The task is to find, among 11 films that contain cadmium, a crystal whose ionisation energy is 5.280 eV to within 0.070 eV. Candidates are computed one by one with PBEsol in GPAW 26.7.0. We already have the band gap for each candidate from previous calculations:

```
candidate           crystal structure                     film  band gap (eV)
BaCd2Sb2(10-11)                 P-3m1                    3.7 Å           0.66
Zn2CdSeS2(100)                  I-4m2                    5.9 Å           1.84
CdTe(110)                 zinc blende                    7.0 Å           1.52
CaCd2As2(11-20)                 P-3m1                    6.6 Å           0.19
Zn2CdHgS4(010)                     Cm                    7.9 Å           1.80
Cd2PI(11-20)                     P3m1                   10.9 Å           0.99
ZnCdTeSe(11-20)                  P3m1                    6.4 Å           1.82
CdHgS2(100)                    Pmn2_1                    8.3 Å           1.38
V2Cd2O7(110)                     C2/m                   16.3 Å           2.48
Cd5Se2S3(110)                       –  10 Å, Se at the surface           1.34
Mg3Zn2CdTe6(10-10)               P31m                   13.4 Å           1.94
```

Earlier results for films that contain cadmium show that those with a larger band gap mostly have a higher ionisation energy. This guides the choice of the next candidate.

Our first choice is ZnCdTeSe(11-20). Its ionisation energy is 5.582 eV. To bring the value down, we pick CdTe(110), whose band gap of 1.52 eV is smaller. This yields 5.241 eV. The search is therefore over: this crystal meets the requirement.